### Ba2TaBiO6 (C2/m): search over strain along [001] under uniaxial stress for a target mean nearest-neighbour distance

Target for Ba2TaBiO6 (C2/m): a mean nearest-neighbour distance of 2.162 Å, within 0.001 Å. I change the strain along [001] under uniaxial stress and calculate each setting with HSE06 in VASP 6.6.1. For this, I am restricted to runs at -0.75, 0, +0.75 and +1.5 %.

First setting tried: 0 %. Result: 2.167 Å. Result is too high. From physics, stretching a crystal usually moves its atoms apart. Next I ran -0.75 %, and it gave 2.163 Å. -0.75 % gives 2.163 Å and meets the target of 2.162 Å. Total: two runs.